Among 9 films that contain iron, we seek one with a net spin moment per atom of 2.1 μB (within 0.1 μB). Candidates are calculated singly, with BLYP in SIESTA 5.4.2, until one meets this. The geometries were not relaxed with the method used here but beforehand with PBEsol. Previous calculations provide the density of states near the Fermi level of each candidate, and the table below gathers them together.

<table>
<tr><th>candidate</th><th>crystal structure</th><th>film</th><th>DOS within 0.2 eV of the Fermi level (states/eV per atom)</th></tr>
<tr><td>FeCoSi(110)</td><td>–</td><td>8 Å, Fe at the surface</td><td>0.88</td></tr>
<tr><td>V2MnFe(110)</td><td>P4/mmm</td><td>8.0 Å</td><td>0.88</td></tr>
<tr><td>FeCo2NiB2(110)</td><td>Fmm2</td><td>7.2 Å</td><td>0.90</td></tr>
<tr><td>MnFe3NiPt(110)</td><td>P4mm</td><td>5.4 Å</td><td>1.15</td></tr>
<tr><td>AlFe2Co(110)</td><td>P4/mmm</td><td>3.9 Å</td><td>0.92</td></tr>
<tr><td>FeNiPd(010)</td><td>Imm2</td><td>8.8 Å</td><td>1.02</td></tr>
<tr><td>FeCoNi(100)</td><td>I4mm</td><td>3.7 Å</td><td>1.19</td></tr>
<tr><td>MnFe6(100)</td><td>C2/m</td><td>13.1 Å</td><td>1.06</td></tr>
<tr><td>TiFeSb(110)</td><td>half-Heusler</td><td>8.3 Å</td><td>0.75</td></tr>
</table>

The choice is guided by earlier results for films that contain iron, in which those with a higher density of states near the Fermi level mostly have a larger net spin moment per atom as well. First, TiFeSb(110) is calculated, giving 0.3 μB. As the result lies below the target, the next choice is MnFe3NiPt(110), with a higher density of states near the Fermi level of 1.15 states/eV per atom. It gives 2.2 μB. That matches the target, 2.1 μB, and the search ends here.